The share of Sb replaced by Te that brings the lattice parameter a of GaInSb2 (P3m1) to 4.564 Å ± 0.004 Å is sought, using MACE-MPA-0 in MACE 0.3.16. The answer must come from runs at 0, 5.56, 12.5 and 25 %, since these are the only settings that can be computed.

The first run, at 0 %, gives 4.535 Å. The opening run at the end of the available range fell short of the target. With one side excluded, 12.5 % is tried next. It gives 4.564 Å. The result lies within the tolerance, and no further runs are needed.